The question for LaAgO2 (R-3m) is at which pressure its density reaches 6.17 g/cm³, within 0.03 g/cm³. We answer it with r2SCAN+D3(BJ) calculations in VASP. Runs exist for 0, 2.5, 5 and 10 GPa and for no other settings, so the question has to be answered on this grid.

At 0 GPa, the starting point, the result is 6.04 g/cm³.

As pressure raises the density, and the present value is too low, the search moves towards 5 GPa. With this setting we obtain 6.31 g/cm³.

A straight line through the last two runs reaches the target at about 2.4 GPa. The nearest setting available is 2.5 GPa, which gives 6.18 g/cm³.

This agrees with the target within the tolerance, which concludes the search.

All of the runs discussed so far are collected in the following table in the order they were carried out.

\begin{tabular}{lr}
\hline
pressure (GPa) & density (g/cm³) \\
\hline
0 & 6.04 \\
5 & 6.31 \\
2.5 & 6.18 \\
\hline
\end{tabular}